Locating the pressure at which BaS (rock salt) attains a given minimum direct gap

We sought the pressure at which the minimum direct gap of BaS (rock salt) reaches 3.20 eV to within 0.01 eV, using HSE06 calculations in PySCF 2.15.1. All calculations were carried out on structures relaxed beforehand with r2SCAN. Runs are available at 0, 1, 2 and 3 GPa and at no other settings.

An initial calculation at 0 GPa returned 3.37 eV. An extreme setting was used for the first run, and its value exceeded the target. The remaining candidates therefore all lay to one side of it. Moving to 1 GPa gave 3.31 eV. A linear estimate based on the last two runs places the target near 2.8 GPa. We therefore calculated at 3 GPa, the closest available setting, and obtained 3.21 eV. With this value inside the tolerance, the search was concluded.

The following table gathers every run mentioned in this section, arranged in the order in which each was made.

```
pressure (GPa)  minimum direct gap (eV)
0                                  3.37
1                                  3.31
3                                  3.21
```